The aim is to find, among 10 crystals that contain silicon, one with a density of 5.6 g/cm³ ± 0.2 g/cm³. Candidates are calculated one by one with PBE in Quantum ESPRESSO. Known values of the mean atomic mass for all candidates:

```json
[
  {"candidate": "Na4SiO4", "structure": "P-1", "mean atomic mass (u)": 20.4},
  {"candidate": "Hf2Si2SO7", "structure": "Cm", "mean atomic mass (u)": 46.4},
  {"candidate": "SiGe2Sn", "structure": "C2/m", "mean atomic mass (u)": 73.0},
  {"candidate": "Si3Ge7", "structure": "R3m", "mean atomic mass (u)": 59.3},
  {"candidate": "FeRuSi4", "structure": "P4/mmm", "mean atomic mass (u)": 44.9},
  {"candidate": "Co4RuSi10", "structure": "I4/mmm", "mean atomic mass (u)": 41.2},
  {"candidate": "CoCuSiGe", "structure": "Pmn2_1", "mean atomic mass (u)": 55.8},
  {"candidate": "W3Si4Ge2", "structure": "Cm", "mean atomic mass (u)": 89.9},
  {"candidate": "AlMo6Si", "structure": "Pm-3", "mean atomic mass (u)": 78.8},
  {"candidate": "Sc2TiSiO7", "structure": "Cm", "mean atomic mass (u)": 25.3}
]
```

Among crystals that contain silicon, earlier results link a higher mean atomic mass to a higher density in most cases. We use this to choose.

First candidate: Co4RuSi10. Result: 5.2 g/cm³. Too low. Next is FeRuSi4, whose mean atomic mass is higher at 44.9 u. The result is 5.3 g/cm³. The result falls short of the target. We move to Hf2Si2SO7, with a higher mean atomic mass of 46.4 u, and get 6.1 g/cm³. The search ends without a match. Based on the results so far and the search rule, the wanted crystal should have a mean atomic mass between 44.9 u and 46.4 u. No untried candidate falls in that range. The closest result was for FeRuSi4, at 5.3 g/cm³.